We want the pressure at which the mean nearest-neighbour distance of Sb (bcc) reaches 3.205 Å, within 0.003 Å. PBEsol+SOC calculations in Quantum ESPRESSO answer this. Our data set gives results at 0, 1, 2 and 4 GPa only.

The search starts at 1 GPa, with a result of 3.217 Å.

Here pressure usually brings the atoms closer together. Our result is too high, so 4 GPa is the sensible next step. It yields 3.178 Å.

A straight line through the last two runs reaches the target at about 1.9 GPa. The nearest available setting is 2 GPa. It gives 3.203 Å.

This meets the target of 3.205 Å. The search ends.